Tuning the strain normal to the plane of SrAg2Si2 (I4/mmm) by biaxial strain in the (001) plane

The question is which biaxial strain in the (001) plane brings the strain normal to the plane of SrAg2Si2 (I4/mmm) to -0.9 %, within 0.2 %. It is answered with PET-OMAD-S in UPET. Values are available at -2, -1, +1 and +2 %. Other settings have no entries.

At +2 %, the first run gives -1.6 %.
The value so far is too low. Since a crystal that is stretched in a plane usually gets thinner across it, the next run uses +1 %. It gives -0.9 %.
The target is met within the tolerance. The search ends after two runs.